Matching a target lattice parameter a within a set of crystals with the Heusler structure

Suppose we need a crystal with a lattice parameter a of 6.3679 Å, within 0.0600 Å, and we have 9 crystals with the Heusler structure to choose from. The lattice parameter a is calculated with vdW-DF-cx in VASP, one candidate at a time.

The table below gives the mean atomic mass of each candidate, a value we already know before the search begins.

| candidate | mean atomic mass (u) |
|---|---|
| LiZn2Au | 84 |
| Lu2MgIn | 122 |
| Lu2MgAl | 100 |
| CrCo2Si | 49 |
| Lu2MgGa | 111 |
| ScZn2Au | 93 |
| MnCo2Si | 50 |
| Lu2MgTa | 139 |
| AlGaNi2 | 54 |

For crystals with the Heusler structure, earlier results suggest that a higher mean atomic mass usually goes together with a larger lattice parameter a. This gives us a useful hint about which candidate to try next.

1. We begin with MnCo2Si, whose lattice parameter a comes out as 5.5725 Å.
2. That falls short of the target, so we move to a higher mean atomic mass and calculate ScZn2Au (93 u). The result is 6.3359 Å.

That is close enough to 6.3679 Å, which makes this crystal the one we wanted. We needed two runs to find it.